# Finding the share of Cd replaced by Mg that gives Cd3Hg2Te3S2 (Cm) the wanted density

For Cd3Hg2Te3S2 (Cm), I look for the share of Cd replaced by Mg that brings the density to 6.652 g/cm³, with a tolerance of 0.070 g/cm³. Each run is an LDA calculation in CP2K. The settings at which I am able to carry out runs are 0, 33.3, 66.7 and 100 %.

My first run is at 33.3 %. The result is 6.220 g/cm³.

The value is too low. With only one run I cannot tell in which direction to move, so I try 0 % next and obtain 6.633 g/cm³.

I have reached the target of 6.652 g/cm³: 0 % gives 6.633 g/cm³, and the search needed two runs.